Among 8 crystals with the Heusler structure, which one has a lattice parameter a of 5.9865 Å (within 0.0100 Å)? We compute candidates singly with revPBE in SIESTA. The table below lists the known mean atomic mass of each candidate.

```
candidate  mean atomic mass (u)
Al2AgPd                      67
Ni2AuSb                     109
Ni2AuPb                     130
TiRe2Mo                     129
ScZn2Ru                      69
ScRuGe2                      73
TiMn2Mo                      63
TiCo2Mo                      65
```

Earlier results for crystals with the Heusler structure show that those with a higher mean atomic mass mostly have a larger lattice parameter a. We use this to guide the choice. First we compute ScZn2Ru and find a lattice parameter a of 6.3171 Å. Too high, so we turn to a lower mean atomic mass and pick TiMn2Mo (63 u). The result is 5.9885 Å. This meets the target 5.9865 Å, so this crystal is the one we look for. The search ends after two runs.